At which strain along [100] under uniaxial stress does the mean nearest-neighbour distance of HfNb3O8 (Cmmm) reach 2.0460 Å, within 0.0010 Å? We answer this with MACE-MPA-0 calculations in MACE 0.3.16. Only the settings -0.8, 0, +0.8 and +1.6 % are available for runs.

The first run, at +0.8 %, gives 2.0595 Å. Because stretching a crystal usually moves its atoms apart, a result that is too high points to -0.8 % as the next setting. That run gives 2.0454 Å. With 2.0454 Å at -0.8 %, the result falls within tolerance, and the search stops after two runs. Interpolated between the runs, exactly 2.0460 Å lies at roughly -0.732 %.